This brief records a search for the pressure that brings the lattice parameter a of Cu3SbP (P-6m2) to 3.988 Å, to within 0.010 Å, using PBEsol as implemented in GPAW. The runs were restricted to 0, 5, 10 and 15 GPa, and no other settings can be evaluated.

A first calculation is made at 10 GPa, with the result 3.827 Å. At this stage the result is too low. It is known that pressure usually shortens the lattice parameters. The search therefore moves to 5 GPa, where the value is 3.895 Å. From the last two runs, a linear estimate puts the target at approximately −1.8 GPa. The nearest setting that can be used is 0 GPa, which gives 3.988 Å. With this result inside the tolerance, the search stops.

The runs described above are collected in the table that follows, ordered as they were performed.

\begin{tabular}{lr}
\hline
pressure (GPa) & a (Å) \\
\hline
10 & 3.827 \\
5 & 3.895 \\
0 & 3.988 \\
\hline
\end{tabular}